The question now is at which share of In replaced by Al the formation energy of ScInN2 (Cm) reaches −1.6244 eV/atom, to within 0.0300 eV/atom. I answer it with PBEsol calculations in GPAW. For this question I work with the settings 0, 33.3, 66.7 and 100 % only, because those are the ones at which a run can be done.

The first run, at 33.3 %, gives −1.1241 eV/atom. The value is too high. With only one run I cannot yet tell in which direction to move, so I make a second run at 100 %, which gives −1.6251 eV/atom. The result lies within the tolerance of the target, so I am done after two runs.